**Selecting from crystals of space group C2/m by formation energy**

Sought is the one among 15 crystals of space group C2/m whose formation energy equals −1.350 eV/atom within 0.100 eV/atom. Each candidate is calculated in turn with PBE using CP2K 2026.2. From earlier calculations, the mean nearest-neighbour distance of every candidate is already known, as listed below.

| candidate | mean nearest-neighbour distance (Å) |
|---|---|
| Ge5Se3S2 | 2.758 |
| Mo6C5 | 2.094 |
| Zr4HfNb2N7 | 2.246 |
| LaHfFe4Si4 | 2.395 |
| Ti3Cr2N5 | 2.068 |
| TaNb3P4 | 2.478 |
| Nb2Mo4N3 | 2.102 |
| YSc2Al3N6 | 2.081 |
| CaGa4 | 2.703 |
| LaAlO3 | 1.999 |
| Mg4ZrHfO8 | 2.062 |
| HfGeN2 | 2.172 |
| TiTa3C4 | 2.197 |
| Lu2C2O7 | 1.537 |
| Cs2LaLuS4 | 2.951 |

Since earlier results for crystals of space group C2/m show a higher formation energy mostly where the mean nearest-neighbour distance is larger, the candidates are chosen with this in mind. The first candidate is Lu2C2O7, with a formation energy of −2.079 eV/atom. This is too low, so a crystal with a larger mean nearest-neighbour distance comes next: LaAlO3, whose mean nearest-neighbour distance is 1.999 Å. It gives −2.855 eV/atom. The result for LaAlO3 moved away from the target, against the rule of thumb, so the mean nearest-neighbour distance is not all that counts. The search continues. The next candidate, TaNb3P4, has a larger mean nearest-neighbour distance (2.478 Å), as the last result was too low. It gives −0.623 eV/atom. The last two results, joined by a straight line, point to a mean nearest-neighbour distance of about 2.322 Å. Taking LaHfFe4Si4 (2.395 Å), the closest remaining, gives −0.507 eV/atom. With LaHfFe4Si4, the result moved away from the target, so factors other than the mean nearest-neighbour distance play a part. The search goes on. For Ti3Cr2N5, chosen for its smaller mean nearest-neighbour distance of 2.068 Å after a result that was too high, the calculation gives −1.317 eV/atom. After five runs, Ti3Cr2N5 gives −1.317 eV/atom, which meets the target.